The question here is at which share of N replaced by C the density of TaW2N3 (Amm2) reaches 15.376 g/cm³, within 0.030 g/cm³, and we answer it with PET-OMat-S calculations in UPET 0.3.1. Only the settings 0, 16.7, 50, 83.3 and 100 % are available for runs, so the search is limited to these.

The search begins at 100 %, where the value is 14.875 g/cm³. The first run used the setting at the very end of the range, and its result came out too low. That leaves only the settings on one side of it, so the next run used 83.3 %, which gave 14.975 g/cm³.

The linear estimate from the last two runs is about 16 %. The closest setting we can use is 16.7 %, which yields 15.378 g/cm³. With that, the result sits within the tolerance of the target, and the search closes after three runs.